The question here is which of 13 crystals with the rock-salt structure has a minimum direct gap of 2.51 eV, to within 0.20 eV. I calculated the minimum direct gap of the candidates one after another with SCAN, using GPAW. For the geometries, I used structures relaxed beforehand with a different method, PBEsol. For all candidates the mean atomic mass is available beforehand. I list it in the following table.

| candidate | mean atomic mass (u) |
|---|---|
| PbS | 119.6 |
| PbSe | 143.1 |
| InN | 64.4 |
| MgO | 20.2 |
| YN | 51.5 |
| AlN | 20.5 |
| BaS | 84.7 |
| BaSe | 108.2 |
| NaF | 21.0 |
| ZnO | 40.7 |
| ScN | 29.5 |
| CaSe | 59.5 |
| CsCl | 84.2 |

I chose candidates using a trend seen in earlier results for crystals with the rock-salt structure: those with a higher mean atomic mass mostly have a smaller minimum direct gap. The search opened with PbS, which yielded 0.49 eV. Since the result is below the target, the next candidate was BaS, with a lower mean atomic mass of 84.7 u. This gave 2.55 eV. With 2.55 eV, BaS lies within the tolerance of the target. The search took two runs.